Goal: find the pressure that brings the density of Ge5Sn3 (Pm) to 5.678 g/cm³ within 0.009 g/cm³, using GFN1-xTB calculations in tblite. My runs are limited to 0, 0.5, 1 and 2 GPa.

The first run, at 0 GPa, gives 5.496 g/cm³. The value so far is too low. Since pressure raises the density, I moved to 1 GPa, which gave 5.580 g/cm³. A straight line through the last two runs reaches the target at about 2.17 GPa. The nearest available setting is 2 GPa, which gives 5.673 g/cm³. This value is acceptable, and I stopped the search.